I tried to determine the pressure at which AlH3 (R-3c) reaches a volume per atom of 6.99 Å³, allowing a deviation of 0.09 Å³. All runs were done with LDA in GPAW. Runs were possible only at 0, 5, 10, 15 and 20 GPa, so I had to choose from these values.

My first run, at 0 GPa, gave 7.66 Å³. Because pressure lowers the volume per atom, and my value was too high, I tried 5 GPa next and obtained 6.99 Å³. Because this result is within the tolerance of the target, I did not need any further runs.